At what strain along [100] under uniaxial stress does the mean nearest-neighbour distance of Li5TaO5 (C2/m) reach 1.992 Å, to within 0.001 Å? We answer this with vdW-DF-cx calculations in SIESTA 5.4.2. Calculations are available only at -0.75, 0, +0.75 and +1.5 %, so the answer has to be one of these settings.

At 0 %, the starting point, the result is 1.996 Å. With the value too high, the relevant fact is that stretching a crystal usually moves its atoms apart. Accordingly the next run uses -0.75 %, giving 1.992 Å. This lies within the tolerance, so 1.992 Å counts as reached after two runs in total.